# How the pressure sets the lattice parameter c of InCuAg2 (P3m1)

This section asks which pressure gives InCuAg2 (P3m1) a lattice parameter c of 8.679 Å, within 0.010 Å. Each run is a PET-MAD-S 1.6 calculation in UPET. The choice is restricted to the settings 0, 4, 8, 12 and 16 GPa, since runs are possible at these values only.

At 0 GPa, the starting point, the result is 8.862 Å.

It is well established that pressure usually shortens the lattice parameters. With the current value too high, the sensible next choice is 8 GPa, and it yields 8.733 Å.

A linear estimate through the two most recent results points to about 11.3 GPa. At 12 GPa, the nearest setting available, we get 8.680 Å.

The result falls within the tolerance, which completes the search in three runs.